Which of 11 crystals with the rock-salt structure that contain oxygen has a Young's modulus of 221 GPa, within 8 GPa? To answer this, the Young's modulus is calculated for one candidate at a time with r2SCAN in VASP. Known from earlier calculations, the volume per atom of the candidates is as follows.

```
candidate  volume per atom (Å³)
PbO                        17.8
SrO                        17.3
YO                         13.8
LaO                        17.0
CuO                         9.2
CeO                        15.3
EuO                        16.0
NiO                         9.2
BeO                         6.0
CaO                        13.9
MgO                         9.2
```

Previous results show a trend within crystals with the rock-salt structure that contain oxygen: a larger volume per atom mostly goes with a lower Young's modulus. The search uses this to choose.

First in line is MgO. Its calculated Young's modulus is 327 GPa. Too high a result leads to CaO, a candidate with a larger volume per atom (13.9 Å³). The calculation gives 200 GPa. The last two results, on a straight line, point to a volume per atom near 13.1 Å³. Among the candidates not yet calculated, YO (13.8 Å³) lies nearest and gives 224 GPa. In total three runs were needed to find the crystal that was looked for.